**Choosing among crystals that contain oxygen to match a set bulk modulus**

The aim is to find a crystal among 11 crystals that contain oxygen whose bulk modulus is 173.19 GPa, accurate to 5.00 GPa. Candidates are run one at a time with MACE-MPA-0 in MACE.

The formation energy of each candidate is already known from earlier calculations and is listed below.

```
candidate  structure  formation energy (eV/atom)
Mg3CdO4        P-43m                       -2.32
SrCaNb2O6      Fm-3m                       -2.86
Sn3CO8            C2                       -1.52
MgZn6CdO8       Imm2                       -1.63
YScIn2O6          R3                       -2.68
NaTi2BiO6     P4/mmm                       -2.52
Mg2ZnHgO4       Amm2                       -1.81
Ba4Se3O        Pm-3m                       -2.00
Ca2Bi2O5      P2_1/c                       -2.12
GdGa3O6           R3                       -2.33
Sr3GaO         Pm-3m                       -1.28
```

For crystals that contain oxygen, previous results suggest that the bulk modulus is usually lower when the formation energy is higher. This steers the search. Starting with GdGa3O6, the result is 155.90 GPa. The value falls short of the target, which points to a lower formation energy. The next candidate is NaTi2BiO6, with -2.52 eV/atom, giving 171.36 GPa. The result meets the target of 173.19 GPa, so this is the crystal we wanted.